The search described here concerns the biaxial strain in the (100) plane at which the volume per atom of Pt5RuSiGe2 (Pm) attains 15.53 Å³, allowing a deviation of 0.02 Å³. It relies on calculations with PBE, run in VASP. For this purpose, computations are limited to the values -2, -1, 0, +1 and +2 %.

The search begins at −1 %, where the result is 15.45 Å³. It is known that stretching a crystal usually gives it more volume. As the value at this stage is too low, the search proceeds to +1 %, which gives 15.59 Å³. A linear estimate based on the last two results places the target near +0.1 %. The run is therefore made at 0 %, the closest available setting, and yields 15.52 Å³. The value falls within the accepted tolerance, which brings the search to an end after three runs.